Using MACE 0.3.16 with MACE-MPA-0, runs for ScCrMo2 (P2/m) at different values of biaxial strain in the (100) plane are made until the in-plane stress comes within 0.400 GPa of -2.224 GPa. Available settings for the runs: -2, -1, +1 and +2 %, and no others.

A first run is made at +1 % and gives 2.112 GPa. With the value too high and the fact that more stretching needs more tensile stress, -1 % is the next setting to run. It yields -2.408 GPa. This meets the tolerance. Search finished. An exact -2.224 GPa would lie at roughly -0.92 %, by interpolation between the runs.